There are 11 films that contain scandium to choose from. We want one whose density of states near the Fermi level is 0.29 states/eV per atom, within 0.05 states/eV per atom, and we calculate one candidate at a time with PBE in Quantum ESPRESSO. Before we begin, it helps to see what is known. Earlier calculations give the following mean nearest-neighbour distances for the candidates.

```
candidate,crystal structure,film,mean nearest-neighbour distance (Å)
ScP(001),rock salt,15.9 Å,2.63
ScNi2Si2(100),I4/mmm,3.8 Å,2.31
ScTaGe4(110),F222,6.7 Å,2.59
ScHf4N5(001),I4/m,9.0 Å,2.17
Mg2ScAu(0001),–,"8 Å, Sc at the surface",2.82
ScN(110),rock salt,8.0 Å,2.16
ScAu2(001),–,"13 Å, Au at the surface",2.90
ScIn2S3(001),–,"8 Å, In at the surface",2.65
Sc2Pb(10-10),P6_3/mmc,17.8 Å,3.01
ScHf3(0001),–,"10 Å, Hf at the surface",2.99
ScAuGe(11-20),P6_3mc,4.4 Å,2.71
```

For films that contain scandium, earlier results suggest a pattern. Where the mean nearest-neighbour distance is larger, the density of states near the Fermi level is mostly higher as well. We let this guide the search.

First in line is ScTaGe4(110). The calculated density of states near the Fermi level is 0.47 states/eV per atom. Too high. To bring the value down, we move to a smaller mean nearest-neighbour distance. The next candidate is ScNi2Si2(100) with 2.31 Å, and it gives 0.70 states/eV per atom. The result for ScNi2Si2(100) moved away from the target, against the rule of thumb. So the mean nearest-neighbour distance is not all that matters. The search goes on. We are above the target, so the next crystal should have a smaller mean nearest-neighbour distance. ScN(110) fits, with 2.16 Å, and gives 0.11 states/eV per atom. Following the straight line through the last two results leads to a mean nearest-neighbour distance near 2.21 Å. The best match left is ScHf4N5(001), at 2.17 Å. Its value is 0.31 states/eV per atom. This crystal meets the target of 0.29 states/eV per atom. The search took four runs.